### Searching over the strain along [110] under uniaxial stress for a wanted Young's modulus in ScAlN2 (P4/mmm)

We look for the strain along [110] under uniaxial stress that brings the Young's modulus of ScAlN2 (P4/mmm) to 400.8 GPa (tolerance 2.0 GPa), calculating with PBEsol in Quantum ESPRESSO. The available settings are 0, +1.2, +2.4 and +3.6 %, and no others.

The search begins at 0 %, with a result of 423.5 GPa.

Too high on the first run, at the edge of the range. Only one direction is left to search. With +2.4 %, the result is 405.0 GPa.

The last step helped but fell short, so we go on to +3.6 %, which gives 394.4 GPa.

The search ends without a match. The target of 400.8 GPa falls between the results for +2.4 % and +3.6 %, two neighbouring settings, and neither result is close enough. +2.4 % comes nearest with 405.0 GPa. Interpolating linearly puts the target at about +2.9 %.